### Finding a crystal with a specified effective electron mass among crystals that contain tellurium

We screen 11 crystals that contain tellurium for an effective electron mass of 0.68 mₑ, with a tolerance of 0.02 mₑ. Each calculation uses LDA in SIESTA and treats a single candidate.

Previous calculations provide the minimum direct gap for all candidates. The table below collects them.

| candidate | structure | minimum direct gap (eV) |
|---|---|---|
| Zn6TeS5 | P31m | 1.922 |
| Mg5TeSe2S2 | Imm2 | 1.843 |
| W4TeSe5S2 | P3m1 | 0.595 |
| GeTe | R3m | 0.547 |
| MgCdHgTe3 | P3m1 | 0.509 |
| Mg7PbTe2Se6 | Amm2 | 2.062 |
| Al2HgTe4 | I-4 | 1.430 |
| Zn5HgTe6 | P3m1 | 0.669 |
| Mg2CdHg2Te5 | I-4m2 | 0.639 |
| Cd4TeSe2S | Cm | 0.455 |
| Mg2Sc2Te2S3 | P-3m1 | 1.651 |

Earlier results for crystals that contain tellurium show that a larger minimum direct gap mostly goes with a larger effective electron mass. This trend guides the choice of candidates.

The search begins with GeTe. Its effective electron mass is 0.10 mₑ. The result undershoots. A larger minimum direct gap should help, so we take Al2HgTe4 (1.430 eV). It returns 0.25 mₑ. Since the value is below the target, we try Mg7PbTe2Se6, with a larger minimum direct gap of 2.062 eV. This gives 0.67 mₑ. The target, 0.68 mₑ, is thus met by this crystal. In total the search took three runs.